### A wanted volume per atom for Ti2AlAuO6 (P4/mmm): finding the right pressure

Here it is shown how the pressure can be found at which the volume per atom of Ti2AlAuO6 (P4/mmm) equals 10.738 Å³ to within 0.030 Å³. Each run is a calculation with HSE06 in the unnamed code. Calculations can be run only at the following settings: 0, 3, 6, 9 and 12 GPa.

A value of 10.889 Å³ is found in the first run, which is made at 0 GPa. The result obtained so far is too high. This can be corrected by using the fact that pressure lowers the volume per atom. On that basis 3 GPa is chosen, giving 10.730 Å³. The required accuracy has been reached, and the search is finished with two runs.